Which of 14 crystals of two elements has a minimum direct gap of 1.763 eV, within 0.070 eV? Candidates are calculated one after another with rSCAN in VASP. Relaxed structures served as input, obtained beforehand with PBE+D3(BJ).

The table lists the candidates with their known mean atomic masses.

| candidate | mean atomic mass (u) |
|---|---|
| SnS2 (P6_3mc) | 60.9 |
| GaSe (P6_3/mmc) | 74.3 |
| HfSe2 (CdI2 type) | 112.1 |
| InSe (C2/m) | 96.9 |
| TeSe5 (C2) | 87.1 |
| GaTe (P6_3/mmc) | 98.7 |
| SnS2 (CdI2 type) | 60.9 |
| InSe (P-6m2) | 96.9 |
| ZrS2 (CdI2 type) | 51.8 |
| MoS2 (P6_3/mmc) | 53.4 |
| Sb2Se3 (Pnma) | 96.1 |
| GaS (P6_3/mmc) | 50.9 |
| HfS2 (CdI2 type) | 80.9 |
| Bi2Te3 (R-3m) | 160.2 |

Within crystals of two elements, earlier results link a higher mean atomic mass to a smaller minimum direct gap in most cases, which guides the choice of candidates.

For GaSe, the first candidate, the calculation gives 1.306 eV. Since the result falls short of the target, GaS follows, its mean atomic mass being lower at 50.9 u. The result is 2.107 eV. With the result too high, SnS2 (P6_3mc) is chosen for its higher mean atomic mass of 60.9 u. It returns 1.728 eV. That value meets the target of 1.763 eV, so this crystal is the one looked for.